Finding the strain along [100] under uniaxial stress that gives TiSnS4 (Imma) a chosen mean nearest-neighbour distance

The question here is at which strain along [100] under uniaxial stress the mean nearest-neighbour distance of TiSnS4 (Imma) reaches 2.4874 Å, to within 0.0004 Å. We answer it with PBE calculations in VASP. Only the settings -1, 0, +1 and +2 % are available for runs.

A first calculation at -1 % yields 2.4790 Å. The value so far is too low. Since stretching a crystal usually moves its atoms apart, the next run moves to 0 %, which gives 2.4817 Å. The linear estimate based on the last two results is about +2.1 %, so the next run is at +2 %, the nearest available setting. It gives 2.4872 Å. That is within the tolerance, and the search is complete.